Setting the mean nearest-neighbour distance of NbAlO4 (P2_12_12) by biaxial strain in the (100) plane

For NbAlO4 (P2_12_12), the biaxial strain in the (100) plane is sought that brings the mean nearest-neighbour distance to 1.9402 Å, within 0.0006 Å, using optPBE-vdW calculations in VASP 6.6.1. Only the settings -1, -0.5, 0, +0.5 and +1 % can be computed.

The search starts at 0 %, which gives 1.9335 Å. The value so far is too low. Since stretching a crystal usually moves its atoms apart, the next run uses +0.5 %, which gives 1.9366 Å. A straight line through the last two runs reaches the target at about +1.08 %. The nearest available setting, +1 %, gives 1.9398 Å. Result: +1 %, giving 1.9398 Å, which meets the target after three runs.